## Selecting from crystals that contain potassium by band gap

Target: a band gap of 1.9 eV within 0.1 eV, among 10 crystals that contain potassium. Each candidate is calculated in turn with LDA in VASP. Geometries come from a relaxation with r2SCAN.

Known mean atomic mass of each candidate:

| candidate | structure | mean atomic mass (u) |
|---|---|---|
| K4BeAsP | R3m | 38.76 |
| K2Na2H4SeS3 | Cm | 25.28 |
| KCSN | Pbcm | 24.29 |
| KLiTa2O6 | R3m | 50.39 |
| KNaTeO3 | P3 | 39.61 |
| KZr2AlO6 | Amm2 | 34.45 |
| KNi2Se2 | I4/mmm | 62.89 |
| KPb2 | cubic Laves | 151.17 |
| KLaHf2O6 | Amm2 | 63.10 |
| KNb2BiO6 | I-42m | 52.99 |

In earlier results for crystals that contain potassium, mean atomic masses and band gaps mostly move in opposite directions: a higher mean atomic mass usually means a smaller band gap. This guides the choice.

For KCSN, the first candidate, band gap is 3.9 eV.

The result is too high, which points to a higher mean atomic mass. The next candidate is therefore KNi2Se2, with a mean atomic mass of 62.89 u, and it gives 0.0 eV.

A straight line through the last two results puts the target at a mean atomic mass of about 44.08 u. Nearest among those left is KNaTeO3 (39.61 u), giving 3.4 eV.

A straight line through the last two results gives a mean atomic mass of about 49.88 u. The nearest candidate left, KLiTa2O6 with 50.39 u, gives 2.0 eV.

This crystal is the one looked for, and the search ends here.